## Screening crystals of the CsCl type by density

Which of 12 crystals of the CsCl type comes to a density of 7.6 g/cm³, within 0.3 g/cm³, is found by calculating the candidates one after another with PBE in Quantum ESPRESSO. We already know the mean atomic mass of all candidates. The table lists it.

| candidate | mean atomic mass (u) |
|---|---|
| SnPb | 163 |
| NbAu | 145 |
| ZrIr | 142 |
| ZrCo | 75 |
| TiAl | 37 |
| BaHg | 169 |
| TaW | 182 |
| ZrRu | 96 |
| TiFe | 52 |
| WSi | 106 |
| ZrRh | 97 |
| NaPb | 115 |

The choice of candidates is guided by what earlier results show for crystals of the CsCl type: a higher mean atomic mass usually comes with a higher density.

Starting with TiAl, we find a density of 3.8 g/cm³. This is too low, so the next candidate should have a higher mean atomic mass: ZrRu, with 96 u. It gives 9.1 g/cm³. A linear estimate from the two latest results suggests a mean atomic mass of roughly 79 u. Among those not yet tried, ZrCo is nearest, with 75 u. Its result is 7.7 g/cm³. This is close enough to the target of 7.6 g/cm³, so this crystal is the one the search was looking for, found after three runs.